**A worked example: the lattice parameter c of TaNb2VO10 (Cm) as a function of the pressure**

In this example, the question is at which pressure the lattice parameter c of TaNb2VO10 (Cm) reaches 6.955 Å, within 0.010 Å. To answer it, we run calculations with PBEsol in VASP. In this tutorial, the only settings we can run are 0, 2, 4, 6 and 8 GPa.

At 4 GPa, the first run comes out at 6.868 Å. This value is below the target, and one point alone does not show the direction to move. A second run at 8 GPa gives 7.083 Å. Next, we draw a straight line through the last two points. It meets the target near 5.6 GPa, so we run at 6 GPa, the closest setting, and get 6.958 Å. We are now within the tolerance, which ends the search after three runs.